### Finding a crystal with the wanted effective electron mass among crystals that contain zinc

We search 10 crystals that contain zinc for one with an effective electron mass of 0.13 mₑ, within 0.01 mₑ, and calculate each candidate in turn with r2SCAN in VASP. We take the structures from an earlier relaxation with PBEsol.

The table below lists the minimum direct gap of each candidate from earlier calculations.

\begin{tabular}{lr}
\hline
candidate & minimum direct gap (eV) \\
\hline
K6ZnS4 (P6\_3mc) & 2.5 \\
ZnSiO3 (R32) & 4.3 \\
ZnSiO3 (C2/m) & 3.5 \\
ScZnInO4 (R3m) & 2.4 \\
Zn4TeSe3 (P3m1) & 1.1 \\
ZnO (wurtzite) & 1.2 \\
ZnSiO3 (Ibam) & 4.1 \\
ZnSe (wurtzite) & 2.0 \\
InGaZnO4 (R3m) & 1.7 \\
ZnS (wurtzite) & 2.9 \\
\hline
\end{tabular}

We choose candidates using a trend from earlier results for crystals that contain zinc: where the minimum direct gap is larger, the effective electron mass is mostly larger. The first candidate is ZnSiO3 (Ibam), and its effective electron mass comes out as 0.47 mₑ. This is too high, so we move to a crystal with a smaller minimum direct gap: Zn4TeSe3, with 1.1 eV. It gives 0.13 mₑ. That makes this crystal the one we want, and we stop here.